Among 12 crystals of space group P3m1, we look for one with a minimum optical phonon frequency of 43 cm⁻¹, within 3 cm⁻¹, calculating each candidate separately with PBE in VASP.

Earlier calculations give the mean nearest-neighbour distance for every candidate, as shown in the table.

\begin{tabular}{lr}
\hline
candidate & mean nearest-neighbour distance (Å) \\
\hline
Ga3SbP2 & 2.43 \\
Mg2TeS & 2.55 \\
CdSiN2 & 1.85 \\
Si2PbC3 & 1.94 \\
AlCoAg & 2.55 \\
TiCdSbN & 2.17 \\
Mg3Zn2CdSe6 & 2.55 \\
SiGe2Sn & 2.51 \\
ZnPbS2 & 2.49 \\
InAgSn & 3.00 \\
HfWC & 2.19 \\
Ga3P2N & 2.18 \\
\hline
\end{tabular}

For crystals of space group P3m1, earlier results suggest that the mean nearest-neighbour distance and the minimum optical phonon frequency tend to move in opposite directions. Candidates with a larger mean nearest-neighbour distance are therefore expected to have a lower minimum optical phonon frequency. The first candidate is HfWC, and its minimum optical phonon frequency comes out as 115 cm⁻¹. This is too high, so a crystal with a larger mean nearest-neighbour distance is tried next: InAgSn, whose mean nearest-neighbour distance is 3.00 Å. It gives 41 cm⁻¹. With this result, the search has found its crystal after two runs.